Density across crystals that contain arsenic: searching for a target value

To find which of 11 crystals that contain arsenic has a density of 3.66 g/cm³ within 0.10 g/cm³, I calculated the density for one candidate at a time with PBE+rVV10L in VASP.

Here are the candidates with their mean atomic mass, which is known beforehand.

| candidate | mean atomic mass (u) |
|---|---|
| AlAs (zinc blende) | 50.95 |
| LiPd2As (Heusler) | 73.68 |
| B2AsN (P-6m2) | 27.64 |
| In2AsP (P-4m2) | 83.88 |
| Al2Ga3As5 (R3m) | 63.77 |
| Sn4As (I4/mmm) | 109.95 |
| InAs (Immm) | 94.87 |
| In3Sb2As (Imm2) | 110.48 |
| InAs (zinc blende) | 94.87 |
| SnAs (rock salt) | 96.82 |
| GaAs (zinc blende) | 72.32 |

What helps in picking candidates is that, for crystals that contain arsenic, earlier results mostly pair a higher mean atomic mass with a higher density. The first candidate is In3Sb2As, and its density comes out at 5.48 g/cm³. We are above the target, so I chose LiPd2As, which has a lower mean atomic mass (73.68 u). The calculation gives 8.55 g/cm³. With LiPd2As the value went the wrong way, which shows that the mean atomic mass is not the only factor. To bring the value down, the next candidate needs a lower mean atomic mass. That is AlAs, with 50.95 u, which gives 3.62 g/cm³. So this crystal is the one, found after three runs.